At which biaxial strain in the (0001) plane does the mean nearest-neighbour distance of Si4GeSn3 (R3m) reach 2.5243 Å, within 0.0010 Å? This section answers the question with GFN1-xTB calculations in tblite 0.8.0. The set of allowed settings is limited to -1.6, -0.8, 0, +0.8 and +1.6 %.

As a starting point, we take −0.8 %. The result is 2.5150 Å. We know that stretching a crystal usually moves its atoms apart. With the current value too low, this points to 0 % as the next setting, which gives 2.5200 Å. The last two runs define a straight line, which crosses the target at about +0.69 %. At +0.8 %, the nearest available setting, the result is 2.5250 Å. That is close enough to 2.5243 Å, and no further runs are needed.